Using SIESTA 5.4.2 with PBE+D3, a series of runs is made to locate the biaxial strain in the (001) plane at which the band gap of Mg5ZnO6 (C2/m) matches 3.97 eV to within 0.03 eV. Each structure had already been relaxed with PBEsol, and these calculations were performed on the resulting geometries. Only the settings -2.4, -1.2, 0, +1.2 and +2.4 % are available for these runs.

The search begins at 0 %, where the value is 3.76 eV. Too low so far. A second run, needed to establish the direction, is made at -2.4 % and returns 3.97 eV. The target is reached to within tolerance, and the search ends.